Which of 8 crystals with the zinc-blende structure has a band gap of 1.206 eV, give or take 0.050 eV? To answer this, we calculate the band gap of one candidate after another, using optB88-vdW in VASP 6.6.1. The following table shows the known mean atomic mass of all candidates.

| candidate | mean atomic mass (u) |
|---|---|
| InP | 72.9 |
| AlSb | 74.4 |
| GaSb | 95.7 |
| SiC | 20.0 |
| InAs | 94.9 |
| InSb | 118.3 |
| GeSn | 95.7 |
| HfC | 95.3 |

Earlier results for crystals with the zinc-blende structure show that those with a higher mean atomic mass mostly have a smaller band gap, and we use this to guide the choice of candidates. We start with SiC, whose band gap comes out as 1.550 eV. The result lies above the target. Following the rule of thumb, we pick a crystal whose mean atomic mass is higher, namely AlSb (74.4 u), and obtain 1.239 eV. This matches the target of 1.206 eV, so the search stops after two runs.